**Matching a target longitudinal speed of sound among crystals that contain germanium**

We search 11 crystals that contain germanium for one with a longitudinal speed of sound of 5.296 km/s within 0.100 km/s, calculating the longitudinal speed of sound with MACE-MPA-0 in MACE 0.3.16 for one candidate at a time.

Earlier calculations report the volume per atom of all candidates, and the table below summarises these values.

```
candidate,structure,volume per atom (Å³)
Ge7Sn,P-43m,24.681
Zn3Si2GeP6,C2,19.943
Si5GeSn2,Cmm2,24.185
HfGeSn2O8,Immm,11.931
Si4GeSnC2,I-4,16.102
Ge4TeS3,R3m,25.467
NiIrSiGe,Pmm2,13.525
Si3Ge2SnC2,Cm,16.190
Si6GeSnC6,R3m,12.420
Ru5Si3Ge2,P2/m,13.105
Ni2Si3Ge,Pn-3m,14.118
```

Earlier results for crystals that contain germanium show that those with a larger volume per atom mostly have a lower longitudinal speed of sound, and this trend guides the choice among the candidates.

For Ge4TeS3, the first candidate, we obtain a longitudinal speed of sound of 2.545 km/s. This is too low, so we turn to a crystal with a smaller volume per atom: Si4GeSnC2, with 16.102 Å³, gives 5.744 km/s. The last two results place the target at a volume per atom of about 17.414 Å³ on a straight line. Nearest among the remaining crystals is Si3Ge2SnC2 (16.190 Å³), which gave 5.366 km/s. With this result, the search finds the crystal that matches the target of 5.296 km/s.